## Search over the pressure for a target band gap of Cs2PbSe3 (C2/m)

To locate the pressure giving a band gap of 0.803 eV (within 0.030 eV) for Cs2PbSe3 (C2/m), a series of HSE06@PBE calculations was run in GPAW 26.7.0. Before the properties were calculated, each structure had been relaxed at the PBEsol level. The grid of settings comprised 0, 1.5, 3 and 6 GPa only.

Starting at 0 GPa, we obtained 1.701 eV. Since the result from the extreme setting used first was too high, all remaining candidates lay on one side of it. The run with 1.5 GPa followed and yielded 0.903 eV.

Since the previous step was in the correct direction but too small, a run at 6 GPa, further along, was carried out. It yielded 0.622 eV. From the last two points, a linear estimate put the target at roughly 3.1 GPa. The closest setting, 3 GPa, was used next and gave 0.816 eV. This was within the tolerance, and the search ended.